Suppose we need the band gap of SiGeN2O (P2_1) to be 3.26 eV, within 0.02 eV. Calculations with r2SCAN+rVV10 in the unnamed code tell us which thickness of a film with (100) faces achieves this. Before these calculations, all structures were relaxed with PBEsol. Calculations are available only at the following settings: 4.8, 9.6, 14.4 and 19.2 Å.

Starting at 9.6 Å, the result is 3.42 eV.

The value is above the target, but a single run does not show the direction, so we try 14.4 Å next and obtain 3.54 eV.

Going in the opposite direction, to 4.8 Å, gives 3.27 eV, since the last step had led away from the target.

That is close enough to the target of 3.26 eV, and the search stops.